Electron affinity among sheets that contain iodine

Search across 8 sheets that contain iodine. Target electron affinity: 4.084 eV ± 0.030 eV. Each candidate is run with r2SCAN+rVV10 in VASP 6.6.1. The crystal structures used here had been relaxed with r2SCAN+D3(BJ).

Earlier calculations supply band gap for all candidates, listed below.

```
candidate,form,band gap (eV)
SnPbI6,2 layers,1.1
MgZnI4,2 layers,2.4
SbAsI6,single layer,2.3
InTeI,single layer,1.6
PbI2,3 layers,2.7
ThTe2I2,2 layers,1.4
LaIO,single layer,3.9
ZrIN,2 layers,1.7
```

The choice follows a trend seen before in sheets that contain iodine. A larger band gap there mostly means a smaller electron affinity.

1. The first crystal calculated is LaIO, with an electron affinity of 2.954 eV.
2. This lies below the target. A crystal with a smaller band gap is tried next: MgZnI4, at 2.4 eV. The result is 4.091 eV.

Target met. This crystal ends the search after two runs.